This search goes through 14 crystals with the zinc-blende structure to find one whose band gap is 3.337 eV, within 0.100 eV. Candidates are run one at a time with HSE03 in VASP. The geometries used here come from an earlier relaxation with r2SCAN. For every candidate, the mean atomic mass is known beforehand and given below.

```
candidate	mean atomic mass (u)
ZnSe	72
HgS	116
AgI	117
GaAs	72
BP	21
TiGe	60
ZrC	52
BN	12
AlP	29
BeSe	44
InSb	118
GeSn	96
AlAs	51
ZnS	49
```

For crystals with the zinc-blende structure, earlier results suggest that the band gap is mostly smaller when the mean atomic mass is higher. The choice of candidates follows this trend. For the first candidate, AgI, the calculation gives 2.283 eV. Since the value is too low, we pick GeSn, whose mean atomic mass is lower at 96 u. The calculation gives 0.000 eV. Against the rule of thumb, GeSn takes us further from the target. Clearly other factors matter besides the mean atomic mass, so the search continues. Since the value is too low, we pick BN, whose mean atomic mass is lower at 12 u. The calculation gives 5.543 eV. A linear estimate based on the last two results points to a mean atomic mass of about 45 u. The nearest candidate still available is BeSe, with 44 u. It gives 3.320 eV. This crystal therefore meets the target of 3.337 eV, and the search is complete after four runs.